We want the pressure that brings the density of LiCl (rock salt) to 2.16 g/cm³, with a tolerance of 0.02 g/cm³. To find it, we run calculations with PBE in the unnamed code at several settings. For this exercise, a calculation can be done at -2, -1, 0, 0.3, 0.7, 1.5, 3, 5, 7.5 and 10 GPa, but not in between or beyond these values.

As a starting point we take 0 GPa, which gives 2.06 g/cm³. With the result too low, we use a piece of physics: pressure raises the density. That puts the next setting at 5 GPa, and the calculation gives 2.33 g/cm³. From the last two results, a straight line suggests about 1.85 GPa. So we try 1.5 GPa, the nearest available setting. The result is 2.15 g/cm³. This meets the target of 2.16 g/cm³ within the tolerance, which took three runs in all.